## Choosing the strain along [110] under uniaxial stress for a set uniaxial stress in ScPO4 (I4_1/amd)

This search looks for the strain along [110] under uniaxial stress that gives ScPO4 (I4_1/amd) a uniaxial stress of 0.84 GPa ± 0.20 GPa. The runs are made with PBEsol in VASP 6.6.1. Runs are possible only at -1.5, -0.75, +0.75 and +1.5 %.

At +1.5 %, the first calculation gives 1.67 GPa. So far the value is too high. It is known that more stretching needs more tensile stress. This points to +0.75 % as the next setting. The result is 0.85 GPa. The result is close enough to the target. No further runs are needed.